For In (bcc) I looked for the thickness of a film with (001) faces that gives a mean nearest-neighbour distance of 3.247 Å, accepting a deviation of up to 0.002 Å. The calculations were done with SevenNet-0 in SevenNet. For this check, calculations are possible at 5.7, 9.5, 13.3 and 17.2 Å only, and I cannot add intermediate settings.

My first setting was 13.3 Å, which gives 3.252 Å. The result lies above the target. To see which way the value moves, I made a second run at 17.2 Å. It comes out at 3.262 Å. Moving that way took the result further from the target. At 5.7 Å, on the other side, I get 3.221 Å. Since the target falls between the values at 5.7 Å and 13.3 Å, I chose 9.5 Å, which lies between them, and got 3.246 Å. That meets the target within tolerance. I ended the search after four runs.